We sought, among 12 crystals of space group Fm-3m, one with a minimum direct gap of 5.721 eV, within 0.300 eV. The minimum direct gap was calculated for one candidate at a time, using HSE06@PBE in GPAW. Each structure had been relaxed with PBE before the present calculations. Known values of the mean atomic mass for all candidates are given in the following table.

| candidate | mean atomic mass (u) |
|---|---|
| Ba2YBiO6 | 67 |
| Cs2SnBr6 | 96 |
| Cs2RbInF6 | 58 |
| MgZrF6 | 29 |
| Cs2RbYF6 | 55 |
| Li2TaNbO6 | 38 |
| Ba2YTaO6 | 64 |
| K2HfCl6 | 52 |
| Sr2AlSbO6 | 42 |
| Cs2SnI6 | 127 |
| K2PtI6 | 115 |
| Cs2CaZnBr6 | 85 |

Guided by earlier results for crystals of space group Fm-3m, candidates were chosen on the basis that a higher mean atomic mass mostly goes with a smaller minimum direct gap among them.

For MgZrF6, the first candidate, the calculated minimum direct gap is 9.465 eV.

Being too high, the value calls for a higher mean atomic mass. For Ba2YBiO6, with 67 u, the result is 3.556 eV.

From the last two results, a straight line meets the target at a mean atomic mass of roughly 53 u. Among those left, K2HfCl6 is nearest with 52 u, and its result is 5.649 eV.

Since its value matches the target of 5.721 eV within the tolerance, this crystal is the one that was looked for.